Using RPBE+D4 in the unnamed plane-wave code, runs on Mg2ZnO3 (P-3m1) are made at several values of strain along [0001] under uniaxial stress until the mean nearest-neighbour distance comes to 2.1066 Å, within 0.0006 Å. No settings other than -3.6, -2.4, -1.2 and 0 % could be computed in this series.

A first calculation was made at 0 %. It gave 2.1153 Å. Since the value so far is too high and stretching a crystal usually moves its atoms apart, the search continued with −2.4 %. This run gave 2.1063 Å. The target is thus met within the tolerance, and the search concludes. Exactly 2.1066 Å would correspond to approximately −2.32 %, by interpolation between the runs.